The task was to identify which of 8 crystals that contain selenium has an effective electron mass of 0.117 mₑ within 0.020 mₑ. The effective electron mass was computed successively for individual candidates with rVV10 in the unnamed code. Earlier calculations provide the minimum direct gap for all candidates, as summarised below.

```
candidate       structure  minimum direct gap (eV)
AlGa2In3Se3S3          Cm                     0.39
Pb2SeS             P4/nmm                     0.36
MoSe2                 R3m                     1.38
Ge4SnTe4Se            R3m                     0.74
MoTeSe             P6_3mc                     1.14
Zn3SnTeSe3             Pm                     1.23
H8Se3C16       P2_12_12_1                     2.58
TiSn3Se3S5           P3m1                     0.37
```

Earlier results for crystals that contain selenium show that those with a larger minimum direct gap mostly have a larger effective electron mass. This trend was used to guide the choice among the candidates.

1. For Ge4SnTe4Se, the first candidate, the calculation yields 0.244 mₑ.
2. The value lies above the target. The next candidate, TiSn3Se3S5, has a smaller minimum direct gap of 0.37 eV and gives 0.733 mₑ.
3. The outcome for TiSn3Se3S5 does not follow the rule of thumb, suggesting that the minimum direct gap accounts for only part of the variation. With the value above the target, the search moved to Pb2SeS, a crystal with a smaller minimum direct gap (0.36 eV), which gives 0.136 mₑ.

The result lies within the tolerance, and this crystal is therefore the one sought.